Searching films with (001) faces for a target electron affinity

Among 8 films with (001) faces, you look for an electron affinity of 1.162 eV, with a tolerance of 0.100 eV. The calculations run one by one in VASP with r2SCAN+D4. Before these calculations, another method, r2SCAN, relaxed the structures. The following table shows, for each candidate, the band gap that earlier calculations report.

<table>
<tr><th>candidate</th><th>crystal structure</th><th>film</th><th>band gap (eV)</th></tr>
<tr><td>MgH2(001)</td><td>rutile</td><td>13.5 Å</td><td>3.95</td></tr>
<tr><td>NaMgSb(001)</td><td>P4/nmm</td><td>7.6 Å</td><td>1.77</td></tr>
<tr><td>NaHS(001)</td><td>P2_1/m</td><td>11.6 Å</td><td>3.98</td></tr>
<tr><td>YbTe(001)</td><td>rock salt</td><td>15.6 Å</td><td>1.87</td></tr>
<tr><td>InAs(001)</td><td>Pa-3</td><td>11.1 Å</td><td>0.62</td></tr>
<tr><td>BaCeO3(001)</td><td>Pnma</td><td>12.4 Å</td><td>2.30</td></tr>
<tr><td>CsI(001)</td><td>rock salt</td><td>11.7 Å</td><td>4.53</td></tr>
<tr><td>LiInSi2O6(001)</td><td>C2/c</td><td>7.6 Å</td><td>2.15</td></tr>
</table>

The choice follows a trend from earlier results for films with (001) faces. Where the band gap is larger, the electron affinity is mostly smaller. The search begins with NaHS(001). The calculation yields an electron affinity of 1.495 eV. That is too high, so the next candidate has a larger band gap: CsI(001), with 4.53 eV. It gives 1.131 eV. CsI(001) meets the target with 1.131 eV, after two runs.